Among 14 crystals of three elements, one with a formation energy of −2.416 eV/atom, within 0.090 eV/atom, is sought. Calculations use r2SCAN in VASP, one candidate per run. For each candidate, mean nearest-neighbour distance is already available from earlier calculations:

```
candidate,structure,mean nearest-neighbour distance (Å)
Pd3Pt5Mo4,C2,2.72
ScNiO3,R-3c,1.94
Cs2PdC2,P-3m1,2.24
TlGeI3,R3m,2.89
KHF2,I4/mcm,1.54
NiBiO3,cubic perovskite,2.05
Mg4CdTe5,R3m,2.80
YSc5N6,P2/m,2.26
Al2CuPt,P4mm,2.58
Sc3AlN4,R-3m,2.19
ZrNbC,P3m1,2.24
Be2CdGe2,P4/nmm,2.47
HfTaN2,P-3m1,2.25
ZrHf5N4,Pm,2.26
```

The choice of candidate follows a trend seen in earlier results for crystals of three elements. There, a larger mean nearest-neighbour distance mostly comes with a higher formation energy. First run: Be2CdGe2, giving 0.297 eV/atom. The result is above the target, so the next candidate has a smaller mean nearest-neighbour distance: KHF2, at 1.54 Å. It gives −2.438 eV/atom. This crystal satisfies the requirement, so no further candidates are checked. Total: two runs.